## Search over biaxial strain in the (0001) plane for a target elastic constant C13 of ZnSiN2 (R-3m)

Target: an elastic constant C13 of 113 GPa (tolerance 1 GPa) for ZnSiN2 (R-3m), to be reached by adjusting the biaxial strain in the (0001) plane. Method PBEsol, code Quantum ESPRESSO. The available settings are -1.6, -0.8, 0 and +0.8 %, and runs at any other setting are not possible.

At -1.6 %, the result is 116 GPa. Because the first run sat at the edge of the range and its value was too high, the search can only move in one direction. -0.8 % is next and yields 109 GPa. -1.6 % and -0.8 % are adjacent and their results straddle 113 GPa. Neither is close enough. -1.6 % gives the smaller deviation, with 116 GPa. On a straight line, 113 GPa would be reached at about -1.26 %.